The task: find among 14 crystals that contain gallium one whose longitudinal speed of sound is 3.76 km/s, within 0.10 km/s. I worked through the candidates one at a time with PET-MAD-S 1.6 in UPET 0.3.1. Here is the mean atomic mass of each candidate, known in advance:

| candidate | mean atomic mass (u) |
|---|---|
| Ga2InBi2P (P3m1) | 117 |
| LiGaPdH6 (P-31c) | 21 |
| Ga5As4P (Imm2) | 68 |
| GaRu (CsCl type) | 85 |
| Al2GaBAs4 (P-42m) | 54 |
| AlGaPN (Pm) | 35 |
| AlGaTlP3 (Imm2) | 66 |
| GaIn2Sb2As (C2/m) | 103 |
| Al2GaP3 (P3m1) | 36 |
| Al3Ga3AsP5 (Pmm2) | 43 |
| GaBP2 (P-4m2) | 36 |
| GaIn2N3 (Imm2) | 57 |
| GaAl3As4 (P-43m) | 56 |
| Ga2Cu2TeS3 (C2) | 61 |

In earlier results for crystals that contain gallium, a higher mean atomic mass is mostly paired with a lower longitudinal speed of sound. I used that pattern to decide which candidate to try.

The first candidate is GaIn2N3, and its longitudinal speed of sound comes out as 6.01 km/s. Since the value is too high, I chose GaIn2Sb2As, with a mean atomic mass of 103 u, which is higher. The result is 3.49 km/s. That is too low, so next comes a crystal with a lower mean atomic mass: GaRu, with 85 u. It gives 5.24 km/s. The window I ended up with runs from 85 u to 103 u. That is where the mean atomic mass of the crystal I wanted ought to fall, given the rule I followed and the numbers from three runs. But none of the candidates I had yet to try has a mean atomic mass inside it. The closest was GaIn2Sb2As, at 3.49 km/s.